### Tuning the mean nearest-neighbour distance of KLaRu2O6 (Amm2) by biaxial strain in the (001) plane

At which biaxial strain in the (001) plane does the mean nearest-neighbour distance of KLaRu2O6 (Amm2) reach 2.102 Å, within 0.002 Å? We answer this with r2SCAN+rVV10 calculations in the unnamed code. Only the settings 0, +1.5, +3 and +4.5 % are available, so the search is limited to these values.

Run one is at +4.5 %. It gives 2.116 Å. Because stretching a crystal usually moves its atoms apart and the current value is too high, the next setting to try is +1.5 %. This yields 2.086 Å. A linear estimate based on the last two runs gives +3.1 %. Next is +3 %, the closest available setting, with a result of 2.101 Å. This is within the tolerance, so the search ends here.